### Which biaxial strain in the (001) plane puts the volume per atom of Si11Ge (Cm) where we want it

We want the biaxial strain in the (001) plane at which Si11Ge (Cm) has a volume per atom of 20.37 Å³, give or take 0.03 Å³. The runs below use MACE-MPA-0 in MACE. You can't pick an arbitrary value here. Runs are possible only at -2.4, -1.6, -0.8 and 0 %.

A first calculation at -2.4 % comes out at 20.15 Å³. The value so far is too low. Since stretching a crystal usually gives it more volume, the next setting to try is -0.8 %, and that gives 20.57 Å³. The linear estimate through the last two runs is about -1.56 %. Running the nearest setting, -1.6 %, gives 20.36 Å³. The result is within the tolerance around the target, which ends the search after three runs.